For Al3Ga5N8 (Cm), where does the minimum direct gap hit 3.637 eV, to within 0.030 eV, as we vary the biaxial strain in the (001) plane? We find out with HSE06@PBE in GPAW. Before any of this, the structures had been relaxed with a different method, PBE. Keep in mind, though, that runs are possible at -2.4, -1.2, 0, +1.2 and +2.4 % and nowhere in between.

Our opening run at 0 % yields 3.824 eV. That is too high, and from a single run we can't tell which way to move, so the second run goes at -2.4 %. It gives 3.975 eV. Drawing a straight line through the last two points puts the target near +3.0 %, so we go to +2.4 %, the closest available setting, and get 3.425 eV. The results at 0 % and +2.4 % bracket the target. Running at +1.2 %, between the two, gives 3.638 eV. That is close enough, and with four runs made the search is finished.